**Finding the share of Ir replaced by Pt that gives Ti2Co3Ir3 (R-3m) a target density**

For Ti2Co3Ir3 (R-3m), the share of Ir replaced by Pt is varied until the density reaches 12.97 g/cm³ within 0.01 g/cm³. All runs use MACE-MPA-0 in MACE 0.3.16. Calculations can be performed at 0, 33.3, 66.7 and 100 % only.

At 33.3 %, the first run yields 13.10 g/cm³.

Too high, but a single run cannot show which way to move. The second run, at 0 %, yields 13.21 g/cm³.

A straight line through the last two runs reaches the target at about 73 %. The nearest available setting is 66.7 %, which gives 13.03 g/cm³.

The last two runs define a straight line that meets the target at about 89 %. The nearest possible setting, 100 %, yields 12.97 g/cm³.

This value is close enough to the target, and the search stops here.